**The pressure at which Ge11Sn5 (P3m1) reaches a given density**

To find the pressure at which Ge11Sn5 (P3m1) has a density of 5.681 g/cm³ (within 0.010 g/cm³), calculations were run with revPBE+D3(BJ) using CP2K. Calculations exist at 0, 1, 2 and 3 GPa. Settings in between were not run.

The search starts at 0 GPa, where the result is 5.483 g/cm³.

So far the value is too low. It is known that pressure raises the density. This points to 1 GPa as the next setting, and the run there gives 5.583 g/cm³.

The last two runs define a straight line that meets the target at about 2.0 GPa. The nearest setting available is 2 GPa, where the calculation gives 5.675 g/cm³.

That lies close enough to the target of 5.681 g/cm³, so no further runs are needed.